In this section I look among 11 crystals of space group P2_1/m for one whose formation energy is −1.1896 eV/atom, to within 0.0500 eV/atom. Each candidate was calculated in turn with PBEsol, using the unnamed plane-wave code.

I begin with the mean nearest-neighbour distance of the candidates, known from earlier calculations and given in the table below.

```
candidate	mean nearest-neighbour distance (Å)
NaHO	1.4164
CoNiPd2Pt2	2.5808
Al6Se7	2.5270
GeSn2P4	2.4191
In6Se7	2.7193
HfSi2N4	1.7795
Ga6Se7	2.5369
ZrRuSi	2.5328
PtIrSi2	2.4053
NiPt3Si4	2.3632
ZrInAgTe3	2.8869
```

My choice is guided by earlier results for crystals of space group P2_1/m, in which those with a larger mean nearest-neighbour distance mostly also show a higher formation energy.

The search starts with NiPt3Si4. Its formation energy is −0.6931 eV/atom.

The result is above the target. Moving to a smaller mean nearest-neighbour distance, I took HfSi2N4, at 1.7795 Å, which gives −1.2233 eV/atom.

That matches the target of −1.1896 eV/atom, and the search among the crystals is complete.